Which biaxial strain in the (110) plane gives GaAs (zinc blende) a minimum optical phonon frequency of 256 cm⁻¹, within 1 cm⁻¹? To find out, we calculate the minimum optical phonon frequency with PBEsol in VASP at several settings. We can carry out runs at -2, -1, +1 and +2 % and at no other settings.

We begin at +2 % and obtain 248 cm⁻¹. Starting at an end of the range gave a value that was too low. That leaves a single direction to search in, and the next choice is -1 %. It yields 266 cm⁻¹. Drawing a straight line through the last two results, we expect the target at roughly +0.7 %. We run at +1 %, the closest available setting, and obtain 256 cm⁻¹. This result lies within the tolerance, which completes the search.